At what biaxial strain in the (010) plane does the strain normal to the plane of ZrTiPt2Si4 (Pm) come to -1.7 %, within a tolerance of 0.2 %? Calculations with PBE in VASP 6.6.1 are used to find out. For this question the available runs cover -1.5, -0.75, +0.75 and +1.5 % only.

At -0.75 %, the starting point, the calculation yields 0.8 %. So far the result is too high. It is known that a crystal that is stretched in a plane usually gets thinner across it, so +0.75 % is the natural next step, and it gives -0.8 %. Taking a straight line through the previous two runs, the target falls at about +1.59 %, and the closest setting that can be used, +1.5 %, produces -1.6 %. This meets the target of -1.7 % within the tolerance, and the search is complete.